Search of crystals that contain antimony for a set value of minimum direct gap

Which of 9 crystals that contain antimony has a minimum direct gap of 0.226 eV, within 0.020 eV? To answer this, the minimum direct gap is calculated for one candidate at a time with vdW-DF-cx in SIESTA. All crystal structures were relaxed beforehand with rev-vdW-DF2. Known values of mean atomic mass for the candidates are as follows.

<table>
<tr><th>candidate</th><th>structure</th><th>mean atomic mass (u)</th></tr>
<tr><td>ScGe2SbTe5</td><td>P3m1</td><td>105.6</td></tr>
<tr><td>SnBiSbSe4</td><td>R3m</td><td>109.3</td></tr>
<tr><td>Ge2Sb2Te5</td><td>P-3m1</td><td>114.1</td></tr>
<tr><td>GeBiSbTe4</td><td>R3m</td><td>130.5</td></tr>
<tr><td>ScGe2SbSe5</td><td>P3m1</td><td>78.5</td></tr>
<tr><td>GeBi2Sb2I2</td><td>R-3m</td><td>141.1</td></tr>
<tr><td>B8SbN7</td><td>Fmm2</td><td>19.1</td></tr>
<tr><td>GeSb4Te7</td><td>P-3m1</td><td>121.1</td></tr>
<tr><td>GeBi2Sb2Te7</td><td>P-3m1</td><td>135.6</td></tr>
</table>

Previous work on crystals that contain antimony shows that a higher mean atomic mass usually goes with a smaller minimum direct gap. Within crystals that contain antimony, this serves as a guide when choosing which candidate to calculate.

The first candidate is ScGe2SbSe5, with a minimum direct gap of 0.726 eV.

The value is too high. A crystal with a higher mean atomic mass is taken next, GeSb4Te7 (121.1 u), and gives 0.146 eV.

Joining the last two results by a straight line gives a mean atomic mass of about 115.2 u for the target. Ge2Sb2Te5, with 114.1 u, is the closest of those remaining and gives 0.226 eV.

This is the crystal sought, as its value is close enough to 0.226 eV.